Find the biaxial strain in the (001) plane that brings the density of Ga3InSbN3 (Cm) to 5.47 g/cm³ within 0.01 g/cm³. Calculations use PBEsol in VASP 6.6.1. The available settings are -2.4, -1.2, 0, +1.2 and +2.4 %. Runs cannot be performed anywhere else.

We start at +2.4 % and obtain 5.35 g/cm³. The current result is too low. Given that stretching a crystal usually lowers its density, +1.2 % is the sensible next choice, and it yields 5.41 g/cm³. A straight line through the two latest results meets the target near 0.0 %, so the next run is at 0 %: 5.47 g/cm³. This is within the tolerance of the target, so the search ends here.